Among 13 crystals of space group R3m, we look for an elastic constant C13 of 45 GPa, allowing a tolerance of 2 GPa. The elastic constant C13 is computed with PET-OMAD-S in UPET 0.3.1, one candidate at a time.

The volume per atom of each candidate is known from earlier calculations and is listed in the following table.

| candidate | volume per atom (Å³) |
|---|---|
| Ga2In3Sb4As | 30.856 |
| CdHgTeS | 29.490 |
| InBSbAs | 22.781 |
| HfSi4GeN8 | 9.423 |
| GaSbP6 | 18.842 |
| Mg6HgTe7 | 33.516 |
| CsGeCl3 | 29.806 |
| AlGa4P4N | 18.057 |
| In5As3N2 | 22.723 |
| Al3InBAs5 | 22.059 |
| AlGa4N5 | 11.204 |
| Si7Ge3Sn4 | 24.222 |
| Ga3InSb3As | 28.438 |

Among crystals of space group R3m, a larger volume per atom has mostly gone together with a lower elastic constant C13 in earlier results, and the choice of candidates is guided by this.

1. The search begins with Mg6HgTe7. Its elastic constant C13 is 31 GPa.
2. Because this is too low, the search moves to CdHgTeS, a crystal with a smaller volume per atom of 29.490 Å³. Its result is 32 GPa.
3. With the result below the target, we continue with Si7Ge3Sn4, whose volume per atom is smaller at 24.222 Å³. It gives 43 GPa.

With this result, the crystal sought has been found, after three runs in total.